Target density for Ga5Co2Ru3 (R-3m): scan of biaxial strain in the (0001) plane

Calculations with PBE in Quantum ESPRESSO determine the biaxial strain in the (0001) plane that brings the density of Ga5Co2Ru3 (R-3m) to 9.51 g/cm³ within 0.03 g/cm³. The available settings are limited to -1.5, 0, +1.5 and +3 %.

At 0 %: 9.70 g/cm³. The result is too high, and stretching a crystal usually lowers its density. The search therefore continues with +1.5 %, giving 9.53 g/cm³. The search is complete after two runs, as this result lies within tolerance.